We have 15 crystals that contain sulfur. We want one with a minimum direct gap of 1.37 eV, give or take 0.09 eV. Each candidate is calculated in turn with PBEsol in GPAW. These calculations use structures that were relaxed with PBE. The mean atomic mass is available for all candidates:

| candidate | structure | mean atomic mass (u) |
|---|---|---|
| HfSO5 | Pnma | 41.5 |
| Zr2HfGeS8 | C222 | 57.5 |
| SnS2 | Fd-3m | 60.9 |
| Zn2CdS3 | R3 | 56.6 |
| TiSiS4 | P2 | 34.0 |
| Zn4Te2SeS | Pm | 78.5 |
| CdPb3Te3S | Pmm2 | 143.6 |
| Ba2S3 | I4_1md | 74.2 |
| KAu3S2 | C2/m | 115.7 |
| Ca2NbAlS6 | R3 | 39.2 |
| Zn3CdTe3S | Pmm2 | 90.4 |
| Cd4SeS3 | Cm | 78.1 |
| GaInTeS | Pm | 86.1 |
| Cd2SeS | Pmn2_1 | 84.0 |
| KNaH2S2 | Pm | 21.4 |

Among crystals that contain sulfur, a higher mean atomic mass mostly goes with a smaller minimum direct gap. Earlier results show this. It guides which candidate to try next. The search begins with Zn3CdTe3S, which gives 0.49 eV. We are below the target. We pick a crystal with a lower mean atomic mass. That is SnS2, with 60.9 u, and it gives 1.18 eV. Linear estimate from the last two results: mean atomic mass about 52.8 u. Closest remaining candidate Zn2CdS3 (56.6 u) gives 1.42 eV. This is the crystal we wanted. No further candidates are needed.